# Screening crystals that contain yttrium for a target effective electron mass

Among 12 crystals that contain yttrium, which reaches an effective electron mass of 0.314 mₑ to within 0.009 mₑ? VASP 6.6.1 calculations with mBJ, one candidate at a time, will tell. Geometries come from an earlier relaxation with PBEsol.

Previous calculations provide the band gap for each candidate, shown in the table.

```
candidate,structure,band gap (eV)
YGaO3,P3m1,3.466
YScAlN3,P3m1,1.254
YAl5N6,P2/m,2.872
YGaCu2O4,P-3m1,0.968
YScAlN3,I4mm,1.279
Y2TeSe2,I-4m2,0.945
YScInN3,P3m1,2.071
YSc2AlN4,P2/m,1.227
LuYO3,P3m1,6.030
Y6ScInN8,C2/m,1.425
YScIn2O6,R3,4.683
YAlInN3,P2_1,3.183
```

Among crystals that contain yttrium, a larger band gap has mostly gone with a larger effective electron mass in earlier results, and the search uses this.

First run: YScIn2O6, giving 0.460 mₑ. Since that is too high, YAlInN3, with a smaller band gap of 3.183 eV, is next. Result: 0.470 mₑ. Against the rule of thumb, the value for YAlInN3 is further from the target. The band gap is clearly not the whole story. Since that is too high, YScInN3, with a smaller band gap of 2.071 eV, is next. Result: 0.578 mₑ. The result for YScInN3 moved away from the target, against the rule of thumb, so the band gap is not all that matters. Since that is too high, Y2TeSe2, with a smaller band gap of 0.945 eV, is next. Result: 0.313 mₑ. That is the crystal sought. Search complete after four runs.